# Finding the biaxial strain in the (0001) plane at which Ti4ZnPbN2 (P-6m2) reaches a target density

This search targets a density of 7.350 g/cm³ (within 0.010 g/cm³) for Ti4ZnPbN2 (P-6m2) by varying the biaxial strain in the (0001) plane. All runs use PBEsol in the unnamed code. For this question I was limited to -0.8, 0, +0.8 and +1.6 %.

My first run, at 0 %, gives 7.422 g/cm³. At this point my result was too high. It is known that stretching a crystal usually lowers its density, so the next setting I chose was +0.8 %, and it yielded 7.345 g/cm³. This is close enough to 7.350 g/cm³ to meet the tolerance, and I stopped there.